This search concerns AlGa2As3 (Imm2): which biaxial strain in the (001) plane brings its maximum zone-centre phonon frequency without LO shift to 302.95 cm⁻¹, within 1.00 cm⁻¹? Each run is a calculation with GFN1-xTB in tblite 0.8.0. Only the settings 0, +1.5, +3 and +4.5 % are available for runs.

The first run, at 0 %, gives 324.97 cm⁻¹.

The first value, obtained at the extreme setting, exceeds the target. Only one side is left open, and the next run, with +3 %, gives 303.65 cm⁻¹. The result lies within the tolerance of the target value, so the search is complete after two runs.